The change in volume per atom of ReO3 (ReO3 type) is to be brought to -6.37 %, within 0.20 %. The required pressure is found by runs with PBEsol, done in VASP. The runs are limited to 5, 10, 15 and 20 GPa.

The starting point is 10 GPa. There, -3.51 % is found. This is too high. From one run, the direction is not known. So a second run is made at 20 GPa. It gives -6.44 %. At 20 GPa, -6.44 % is obtained. This meets the target of -6.37 %. In all, two runs were made.